## Finding the biaxial strain in the (110) plane that gives Mg2AgPd (P4/mmm) a target volume per atom

Using PBE in VASP, we looked for the biaxial strain in the (110) plane at which the volume per atom of Mg2AgPd (P4/mmm) equals 18.10 Å³ to within 0.04 Å³. The calculations can only be carried out at 0, +1.2, +2.4 and +3.6 %, so the answer has to come from among these settings.

The first run, at 0 %, gives 17.36 Å³. Our current value is too low. Physics points the way here: stretching a crystal usually gives it more volume. Following that, we moved to +1.2 % and obtained 17.60 Å³. The linear estimate from the last two runs is about +3.7 %. The closest setting we can use is +3.6 %, which yields 18.09 Å³. With that, the result sits within the tolerance of the target, and the search closes after three runs.